Screening crystals that contain gallium for a target minimum direct gap

The task is to find, among 16 crystals that contain gallium, a crystal with a minimum direct gap of 5.0 eV to within 0.2 eV. Each candidate is calculated in turn with PW91 in FLEUR. All structures had previously been relaxed with PBEsol, a different method from the one used for the properties.

The candidates and their known mean atomic mass are listed below.

| candidate | structure | mean atomic mass (u) |
|---|---|---|
| AlGa2BN4 | Pm | 29.16 |
| ScGaN2 | R-3m | 35.67 |
| GaP | zinc blende | 50.35 |
| LuAlGa2O6 | R3 | 43.74 |
| ScGaN2 | P-4m2 | 35.67 |
| GaInN2 | P3m1 | 53.14 |
| YGaN2 | R-3m | 46.66 |
| GaPO4 | I-4 | 27.45 |
| Ga2O3 | P-3m1 | 37.49 |
| Al3GaSb4 | P3m1 | 79.71 |
| LuGaO3 | Imm2 | 58.54 |
| AlGa3As2P2 | Cm | 55.99 |
| YGaN2 | P-3m1 | 46.66 |
| GaInP2 | P-4m2 | 61.62 |
| Al3GaO6 | R3 | 24.67 |
| AlGa2As3 | I-4m2 | 65.20 |

Since earlier results for crystals that contain gallium show a higher mean atomic mass mostly accompanying a smaller minimum direct gap, the search among them relied on this tendency.

For the first candidate, AlGa2BN4, the calculation gives 2.6 eV. Since the result lies below the target, we turn to a crystal with a lower mean atomic mass, namely Al3GaO6 (24.67 u), which yields 5.0 eV. This is the crystal that was sought, and the search ends here.